Search for KMgNiIO6 (P312): at what biaxial strain in the (0001) plane is the band gap equal to 2.48 eV, within 0.01 eV? Each run is an r2SCAN calculation in VASP. Runs are available only at 0, +1.2, +2.4 and +3.6 %.

The search starts at +3.6 %. The result is 2.37 eV.
The first run used the setting at the end of the range, and its value was too low. Only settings on one side remain. The next run uses +2.4 % and gives 2.41 eV.
The last two runs, joined by a straight line, point to about +0.3 %. The closest available setting is 0 %, which gives 2.47 eV.
This meets the target of 2.48 eV. No further runs.